The aim was to find the pressure at which Te3SeO12 (P4/m) attained a lattice parameter c of 7.515 Å within 0.007 Å. Calculations were performed with MACE-MPA-0 in MACE. Only the settings 0, 2.5, 5 and 10 GPa were available for the calculations.

The first run, at 0 GPa, gave 7.596 Å. Because pressure usually shortens the lattice parameters and the last result was too high, the search proceeded to 2.5 GPa. This run gave 7.555 Å.

A linear estimate from the last two runs placed the target near 4.9 GPa. The run at 5 GPa, the closest available setting, yielded 7.518 Å. The result was accordingly accepted as matching the target of 7.515 Å, and the search was stopped.